Finding a target effective hole mass among single layers

This search goes through 10 single layers until one reaches an effective hole mass of 0.7 mₑ within 0.1 mₑ. Calculations use PBE+D3(BJ) in the unnamed plane-wave code, one candidate at a time. The table lists the minimum direct gap of each candidate, taken from earlier calculations.

<table>
<tr><th>candidate</th><th>minimum direct gap (eV)</th></tr>
<tr><td>In4TeSe2S</td><td>1.3</td></tr>
<tr><td>ZnSnSe2</td><td>1.4</td></tr>
<tr><td>ZrHf2Te2S4</td><td>1.1</td></tr>
<tr><td>Sn3Se2S4</td><td>1.5</td></tr>
<tr><td>SnSeS</td><td>1.0</td></tr>
<tr><td>NaLiNb2Br12</td><td>1.5</td></tr>
<tr><td>ZnCd3Se4</td><td>2.0</td></tr>
<tr><td>In2TeSe</td><td>1.2</td></tr>
<tr><td>GaInTe2</td><td>1.3</td></tr>
<tr><td>WMoSe4</td><td>1.5</td></tr>
</table>

For single layers, earlier results link a larger minimum direct gap to a larger effective hole mass in most cases. This trend guides which candidate is tried next.

First, ZrHf2Te2S4 is calculated, giving an effective hole mass of 0.2 mₑ. Since the value is too low, we choose Sn3Se2S4, whose minimum direct gap is larger at 1.5 eV. The result is 0.5 mₑ. Too low. The next candidate, ZnCd3Se4, has a larger minimum direct gap of 2.0 eV and gives 0.7 mₑ. The search therefore ends here, with this crystal as the one sought.